## Finding the biaxial strain in the (0001) plane that gives Ga3InTe2Se2 (P3m1) a chosen mean nearest-neighbour distance

We want the biaxial strain in the (0001) plane at which Ga3InTe2Se2 (P3m1) has a mean nearest-neighbour distance of 2.569 Å, give or take 0.001 Å, and find it with PBE+D3(BJ) in GPAW. The set of possible runs is fixed: -2.4, -1.6, -0.8 and 0 %.

We start at 0 %, which gives 2.580 Å. The current value is too high. It is known that stretching a crystal usually moves its atoms apart, so -0.8 % is the sensible next step. The run at -0.8 % gives 2.574 Å. A straight line through the last two runs reaches the target at about -1.47 %. The nearest available setting is -1.6 %, which gives 2.569 Å. That is within the tolerance, and the search is complete.